To find the biaxial strain in the (001) plane at which Si2Ge3SnN8 (Pm) attains a minimum direct gap of 1.966 eV, within 0.010 eV, we performed a series of PBE calculations with VASP. Since runs are possible only at 0, +1.2, +2.4 and +3.6 %, the answer is restricted to these values.

An initial calculation at 0 % yields 2.086 eV.

With the first run at the edge of the range giving too high a value, the search could continue in one direction only, and the run at +2.4 % then gave 1.968 eV.

This value lies within the tolerance, so the search was complete after two runs.